**Finding the biaxial strain in the (100) plane that gives Na2Zn2O3 (P2_1/c) a chosen volume per atom**

We look for the biaxial strain in the (100) plane at which the volume per atom of Na2Zn2O3 (P2_1/c) reaches 13.193 Å³ within 0.030 Å³, and answer this with CHGNet 0.3.0 calculations in the chgnet package. Calculations are possible at -3.6, -2.4, -1.2 and 0 % and at no intermediate or further settings.

A first calculation at 0 % gives 13.362 Å³.
So far the result is too high, and stretching a crystal usually gives it more volume. The search therefore continues with -1.2 % and obtains 13.187 Å³.
This is close enough to the target of 13.193 Å³, which ends the search after two runs.